Matching a required mean nearest-neighbour distance among crystals of three elements

Calculations with r2SCAN in VASP, made for one candidate at a time, are to find which of 12 crystals of three elements has a mean nearest-neighbour distance of 2.432 Å, within 0.020 Å. The following table gives the known mean atomic mass of every candidate.

| candidate | structure | mean atomic mass (u) |
|---|---|---|
| AlMoN2 | Pmma | 37.74 |
| Ga3InAs4 | P3m1 | 77.96 |
| LaFeGe3 | I4mm | 82.53 |
| Sn2SeS3 | C2 | 68.76 |
| CoPtO2 | R-3m | 71.50 |
| ZnGeP2 | I-42d | 49.99 |
| LaHO2 | P2_1/m | 42.98 |
| ZnSnAs2 | P-4m2 | 83.48 |
| V4FeS8 | F-43m | 39.70 |
| YAl3Sb4 | Pmm2 | 82.11 |
| Ca2NiN2 | I4/mmm | 33.37 |
| Ga2TeSe2 | P1 | 85.00 |

Previous results for crystals of three elements show mean atomic mass and mean nearest-neighbour distance rising mostly together, those with a higher mean atomic mass having a larger mean nearest-neighbour distance. This guides the selection.

The first candidate is ZnGeP2, whose mean nearest-neighbour distance comes out as 2.339 Å.

To raise the value, a crystal with a higher mean atomic mass is needed. Sn2SeS3, with 68.76 u, gives 2.434 Å.

This crystal is therefore the one sought, and the search ends.